At which strain along [11-20] under uniaxial stress does the volume per atom of TiPdGe (P-62m) reach 15.161 Å³, within 0.006 Å³? Calculations with PBEsol in VASP 6.6.1 answer this. Runs can be made at -3, -2, -1 and 0 % only.

The search starts at 0 %. This gives 15.247 Å³. So far the value was too high. The search moved to -2 % because stretching a crystal usually gives it more volume. This run gave 15.159 Å³. This is within the tolerance, and the search ended.